Which of 10 crystals that contain cobalt has a longitudinal speed of sound of 5.31 km/s, within 0.03 km/s? We calculate the longitudinal speed of sound for one candidate at a time, using EAM in LAMMPS 22 Jul 2025. The following table gives the volume per atom of every candidate, taken from earlier calculations.

\begin{tabular}{lr}
\hline
candidate & volume per atom (Å³) \\
\hline
Co4Ag3Pd (R-3m) & 14.0 \\
CoCu3 (R-3m) & 11.7 \\
FeCoNi2 (Pmma) & 11.2 \\
Fe3Co3Ni2 (P2/m) & 11.3 \\
Fe3CoNiPd (Amm2) & 12.1 \\
Co3Pd2 (P-3m1) & 12.8 \\
FeCo3Ni4 (P2/m) & 11.1 \\
CoCu2Ag (C2/m) & 13.3 \\
Fe2Co3Ni3 (P4mm) & 11.2 \\
Fe3Co4Pd (Pm) & 11.7 \\
\hline
\end{tabular}

The choice was guided by earlier results for crystals that contain cobalt. In that group, those with a larger volume per atom mostly have a lower longitudinal speed of sound.

The search begins with Co3Pd2. Its longitudinal speed of sound is 5.12 km/s.

The result is below the target. The next candidate should have a smaller volume per atom. We choose Fe3CoNiPd, at 12.1 Å³. It gives 4.79 km/s.

With Fe3CoNiPd, we got further from the target. This does not fit the rule of thumb. The volume per atom is only part of the story. The search continues. Since the result is too low, we look for a smaller volume per atom. FeCo3Ni4 has 11.1 Å³. Its result is 5.48 km/s.

Fitting a straight line to the last two results, we expect the target at a volume per atom of about 11.3 Å³. The best match left is Fe3Co3Ni2, with 11.3 Å³. This gives 5.07 km/s.

This is too low. So we pick a crystal with a smaller volume per atom: FeCoNi2, with 11.2 Å³. It gives 5.33 km/s.

The value is close enough to 5.31 km/s. This crystal is the answer.